Finding the biaxial strain in the (001) plane at which C (diamond) reaches the wanted maximum zone-centre phonon frequency without LO shift

The task is to find the biaxial strain in the (001) plane giving C (diamond) a maximum zone-centre phonon frequency without LO shift of 1346.43 cm⁻¹, to within 3.00 cm⁻¹. Runs are done with PBEsol in VASP 6.6.1. Calculations can be run at -1.6, -0.8, 0, +0.8 and +1.6 % and at no other settings.

Starting at 0 % gives 1305.96 cm⁻¹. This falls short of the target. To learn the direction, we run at +1.6 % and get 1279.70 cm⁻¹. A linear estimate from the last two runs puts the target near −2.47 %. We run at −1.6 %, the closest available setting, and get 1346.17 cm⁻¹. This is within tolerance of the target, so the search ends.